### Selection of crystals of space group Fmmm that contain selenium by volume per atom

Among 9 crystals of space group Fmmm that contain selenium, one with a volume per atom of 23.021 Å³, within 0.200 Å³, was sought. Each candidate was calculated in turn with PBEsol in GPAW 26.7.0.

The mean atomic mass of every candidate was already known and is listed below.

```
candidate       mean atomic mass (u)
GaTlTeSe                       120.2
BaTeSe                         114.6
GaInTeSe                        97.8
ZnPbTeSe                       119.8
Cd2SnPb5Te6Se2                 143.9
Cs2PdPt2Se4                    119.8
GaAgTeSe                        96.0
GaTlSeS                         96.3
Cd2Sn5PbTe6Se2                 121.8
```

The choice of the next candidate was guided by earlier results for crystals of space group Fmmm that contain selenium: in these, a higher mean atomic mass was mostly found together with a larger volume per atom. The first candidate was Cd2Sn5PbTe6Se2, with a volume per atom of 28.921 Å³. The value exceeded the target, so the search moved to a lower mean atomic mass, taking GaAgTeSe (96.0 u). It gave 23.005 Å³. This crystal met the target of 23.021 Å³ and was therefore the one sought.